The effective hole mass of CsPt2Se3 (R-3m) and the biaxial strain in the (0001) plane that delivers it

We set out to find which biaxial strain in the (0001) plane gives CsPt2Se3 (R-3m) an effective hole mass of 1.170 mₑ, within 0.020 mₑ, by calculating with PBE in CP2K. Any answer has to come from a short list, since runs are available at -0.5, 0, +0.5 and +1 % and nowhere in between.

At 0 %, the starting point, the result is 1.131 mₑ. So far the value is too low, and with a single run there is no telling which direction helps. At +0.5 %, the second run gives 1.038 mₑ. The last step went the wrong way, so the next run is at -0.5 %, on the other side. It gives 1.236 mₑ. Neither -0.5 % nor 0 % will do, although the target of 1.170 mₑ sits between their results. These are neighbouring settings, so nothing in between is available. The best that can be offered is 0 %, at 1.131 mₑ, while a linear estimate places the ideal setting near -0.19 %.